The aim is to find, among 8 crystals of two elements, one with a minimum direct gap of 2.0 eV within 0.1 eV. Candidates are calculated one at a time with PBEsol+D3 in SIESTA.

Values of volume per atom from prior calculations are available for all candidates:

```
candidate  structure  volume per atom (Å³)
KO             P-62m                17.252
Al2O3           C2/m                 9.351
LiO            P-62m                 7.926
Li3Sb          Fm-3m                16.561
AlN        NiAs type                 8.450
CsO            P-62m                23.587
CaF2            Pnnm                15.388
CdTe        wurtzite                33.379
```

Within crystals of two elements, earlier data show that crystals with a larger volume per atom mostly have a smaller minimum direct gap. This is used to direct the search.

For the first candidate, Li3Sb, the minimum direct gap is found to be 2.6 eV. Since the result is too high, KO is chosen next for its larger volume per atom of 17.252 Å³. The result is 2.3 eV. The value lies above the target. The next candidate has a larger volume per atom: CsO, at 23.587 Å³, which gives 2.0 eV. This crystal is the one sought, and the search ends here.